### Biaxial strain in the (100) plane required for a target mean nearest-neighbour distance of RuCS (Pmn2_1)

The biaxial strain in the (100) plane is sought at which RuCS (Pmn2_1) has a mean nearest-neighbour distance of 1.8366 Å within 0.0020 Å. Each run is a PBE calculation in VASP. The choice of setting is restricted to -3.6, -2.4, -1.2 and 0 %.

At 0 %, the first result is 1.8653 Å. So far the value is too high, and stretching a crystal usually moves its atoms apart. This points to −2.4 %, which gives 1.8363 Å. The target 1.8366 Å is met within the tolerance, which ends the search after two runs. Interpolated between runs, 1.8366 Å corresponds to about −2.38 %.